# Tuning the pressure of Lu (Pm-3m) by volume per atom

Calculations with r2SCAN, carried out in VASP, are used to find the volume per atom at which Lu (Pm-3m) has a pressure of -0.4 GPa, to within 0.2 GPa. At settings other than 28.158, 31.647, 31.997, 31.998, 33.277, 34.557 and 35.837 Å³, no runs could be done.

The search begins at 35.837 Å³, where the result is -2.8 GPa.
It is known that a smaller volume means a higher pressure. With the current value too low, the search therefore moves to 33.277 Å³, where the result is -1.0 GPa.
By a linear estimate based on the last two runs, the target lies at about 32.424 Å³. The next run is therefore at 31.998 Å³, with the result 0.0 GPa.
No available setting meets the tolerance. The target of -0.4 GPa lies between the results for the neighbouring settings 31.998 Å³ and 33.277 Å³, of which 31.998 Å³ comes closer, at 0.0 GPa. A straight line through the two results reaches the target near 32.510 Å³.